The goal is a lattice parameter c of 5.7463 Å, within 0.0050 Å, for YZr2Hf (Pmm2), and the setting we vary is the share of Zr replaced by Ti. All runs use PBE in VASP. The settings open to us are 0, 25, 50, 75 and 100 %, and no runs are possible in between.

At 50 %, the first calculation yields 5.7311 Å. Since the value is too low and one point alone gives no direction, we try 75 % next, which yields 5.7001 Å.

The last step went the wrong way, so the next run is on the other side, at 25 %. It gives 5.7582 Å. The search ends without a setting that meets the tolerance. The target of 5.7463 Å lies between the results for the neighbouring settings 25 % and 50 %, but neither comes close enough. The nearer of the two is 25 %, with 5.7582 Å, and a straight line between the two results reaches the target at about 36 %.